# Locating a crystal with a chosen maximum zone-centre phonon frequency without LO shift among crystals of two elements

Among 12 crystals of two elements, we seek one whose maximum zone-centre phonon frequency without LO shift equals 155.4 cm⁻¹ within 20.0 cm⁻¹. The maximum zone-centre phonon frequency without LO shift is computed with HSE06 in the unnamed code, for a single candidate per run. The following table gives, for each candidate, the volume per atom as found in earlier calculations.

| candidate | structure | volume per atom (Å³) |
|---|---|---|
| ZrPb2 | Cmcm | 25.1 |
| Mn2P | I4/mcm | 10.4 |
| MoAs | P6_3/mmc | 15.8 |
| MoB | Cmcm | 10.1 |
| PbS | rock salt | 26.6 |
| Cu3N | ReO3 type | 13.9 |
| TaMo7 | P4/mmm | 15.7 |
| NbTe | NiAs type | 21.0 |
| Hf2Ni | I4/mcm | 18.0 |
| HgS | rock salt | 20.9 |
| IrO2 | rutile | 10.4 |
| Cu2O | Pn-3m | 13.1 |

Previous results for crystals of two elements suggest a rule we can use here: a larger volume per atom mostly comes with a lower maximum zone-centre phonon frequency without LO shift. We pick candidates accordingly. The first candidate is IrO2. Its maximum zone-centre phonon frequency without LO shift comes out as 770.4 cm⁻¹. Since we are above the target, we move to a larger volume per atom. ZrPb2, at 25.1 Å³, gives 158.4 cm⁻¹. The search is complete: this is the crystal we were after, found after two runs.